Band gap of SnSeS (P3m1) as a function of number of layers

The aim of this series of runs is to find the number of layers at which the band gap of SnSeS (P3m1) reaches 0.3 eV, within 0.1 eV. Each run is a rev-vdW-DF2 calculation in VASP. Runs can be carried out at 1, 2, 3 and 5 layers and at no other settings.

The initial run is made at 2 layers and gives 0.7 eV. Being too high, this first value calls for a second run to find the direction. At 1 layer the result is 0.9 eV.

That step moved away from the target. The search therefore turns to the other side, and the run at 3 layers yields 0.6 eV. The last step went in the right direction but not far enough, so the next run is made further on, at 5 layers, and gives 0.2 eV. The result falls within the tolerance around the target 0.3 eV, which ended the search after four runs.